We're looking among 11 crystals that contain tellurium for one with a density of 5.98 g/cm³, to within 0.06 g/cm³. We work through them one by one, using HSE06 in VASP 6.6.1. What we do know up front is the mean atomic mass of every candidate:

| candidate | structure | mean atomic mass (u) |
|---|---|---|
| AlCuTe2 | I-42d | 86.4 |
| MgBeCd2Te4 | P3m1 | 96.1 |
| Sn2TeS3 | R-3m | 76.9 |
| In3CuP2Te2 | P-4m2 | 90.6 |
| Zn3TeS2 | Cmc2_1 | 64.6 |
| Al2TeSeS | Cc | 58.5 |
| Ge2TeSe | R3m | 88.0 |
| SrCa2Te3 | Immm | 91.8 |
| SrGeTeO6 | P312 | 42.6 |
| GaInTe2 | I4/mcm | 109.9 |
| Cu2HgSnTe4 | Aem2 | 119.6 |

Looking at earlier results for crystals that contain tellurium, we see that a higher mean atomic mass usually comes with a higher density. That tells us where to look.

First up is Cu2HgSnTe4: 6.55 g/cm³.

The value being too high, the search turns to GaInTe2, which has a lower mean atomic mass (109.9 u). Its calculated value is 5.95 g/cm³.

This crystal fits, and the search ends after two runs.